We searched 11 crystals of space group Pnnm for a mean nearest-neighbour distance of 2.70 Å within 0.04 Å, calculating one candidate at a time with SevenNet-0 in SevenNet. Candidates and their mean atomic mass, known beforehand:

```
candidate,mean atomic mass (u)
PtO2,75.69
Mg2AsO5,25.44
CoB4,20.43
CaI2,97.96
CaCl2,36.99
CuPdSn2,101.85
AlH3,7.50
CoNiAs2,66.87
Ca3In2As4,72.17
FeP2,39.26
FeSb2,99.79
```

Earlier results show that, for crystals of space group Pnnm, the mean nearest-neighbour distance is mostly larger when the mean atomic mass is higher. This guides which candidate comes next.

The first candidate is PtO2, with a mean nearest-neighbour distance of 2.02 Å.

Since the value is too low, we pick CuPdSn2 with its higher mean atomic mass (101.85 u) and obtain 2.70 Å.

After two runs, CuPdSn2 gives 2.70 Å and meets the target of 2.70 Å.